At what pressure does the minimum optical phonon frequency of Sc3InN4 (Pm-3m) reach 173.53 cm⁻¹, to within 0.60 cm⁻¹? We answer this with calculations using MACE-MPA-0 in MACE 0.3.16. The runs are restricted to 0, 5, 10, 15 and 20 GPa, and no other settings can be used.

We start at 0 GPa, which gives 160.44 cm⁻¹.
At the extreme setting the value is too low. With no setting further out to try, the search has to continue on the opposite side, and 10 GPa is the next candidate. Its result is 168.97 cm⁻¹.
A linear estimate from the last two runs puts the target at about 15.3 GPa. The nearest setting we can use is 15 GPa, giving 171.51 cm⁻¹.
From a straight line through the two most recent points, the target lies near 19.0 GPa. At 20 GPa, the nearest available setting, the result is 173.21 cm⁻¹.
The target of 173.53 cm⁻¹ is met within the tolerance, and the search ends here.